This search looks for the biaxial strain in the (0001) plane that brings the elastic constant C11 of AlGaO3 (R3m) to 286 GPa. A deviation of up to 1 GPa is accepted. All runs use PBE+D3(BJ) in Quantum ESPRESSO. Only the settings -1, -0.5, 0, +0.5 and +1 % were available for the runs.

Run one is at −0.5 %, with a result of 290 GPa. The value is too high. A single run cannot show the trend, so we also run at +0.5 %. That gives 282 GPa. A linear estimate from the last two points puts the target near 0.00 %. We run at 0 %, the closest setting available. The result is 286 GPa. The result is within the tolerance. No further runs are needed.

The following table repeats each run from the text above in sequence.

| strain (%) | C11 (GPa) |
|---|---|
| −0.5 | 290 |
| 0.5 | 282 |
| 0 | 286 |